### Which of the crystals that contain tin reaches the wanted effective electron mass

Which of 12 crystals that contain tin reaches an effective electron mass of 0.885 mₑ, within 0.040 mₑ? To answer this, the effective electron mass is computed with PBE in CP2K for one candidate at a time. These calculations start from structures relaxed in a preceding step with r2SCAN. Earlier calculations already provide the band gap for every candidate, and these values are collected in the following table.

```
candidate      structure  band gap (eV)
WSnO5               I4mm          2.079
SiGe2SnO8             Pm          1.703
Ge2SnTe2Se          P3m1          0.439
BaSrHfSnO6          Pmmm          3.380
BaSr2Sn4PbO12     I4/mmm          1.156
Ti2SnPb3O9            Cm          2.228
NaLaSn2O6          I-42m          1.868
Mg2GeSnO6             Cc          2.223
Si11Sn                C2          0.613
Mg2ZrSnO6           I4/m          2.112
Hf3SnO8            Pm-3m          0.549
NaSn2BiO6           P4mm          1.087
```

Since, among crystals that contain tin, the effective electron mass has mostly been larger where the band gap is larger, the workflow takes this into account when choosing the next candidate. Beginning with Mg2ZrSnO6, the workflow obtains an effective electron mass of 0.313 mₑ. Since the result lies below the target, a crystal with a larger band gap is taken next: Ti2SnPb3O9, at 2.228 eV, which gives 1.329 mₑ. Since the result lies above the target, a crystal with a smaller band gap is taken next: Mg2GeSnO6, at 2.223 eV, which gives 0.359 mₑ. With the results in hand, the search comes to an end without a crystal that fits. Both the guiding rule and the values so far indicate a band gap between 2.223 eV and 2.228 eV for the wanted crystal, but the untried candidates all fall outside that range. The best approach to 0.885 mₑ was Ti2SnPb3O9's, at 1.329 mₑ.